Problem: determine the thickness of a film with (11-20) faces that gives NbN (WC type) a mean nearest-neighbour distance of 2.1407 Å ± 0.0020 Å. Method: LDA, as run in the unnamed code. Only the settings 5.8, 7.3, 8.8 and 10.2 Å can be computed.

The first run, at 5.8 Å, gives 2.0911 Å. An extreme setting was used first, and the value it produced is below the target. Because no setting lies further out, the search proceeds inward to 7.3 Å, which gives 2.1193 Å. Continuing in the same direction, the next run is at 8.8 Å, giving 2.1297 Å. The direction was right, but the value is still short of the target. A run further along, at 10.2 Å, gives 2.1407 Å. The result lies within the tolerance of the target value, and the search stops after four runs.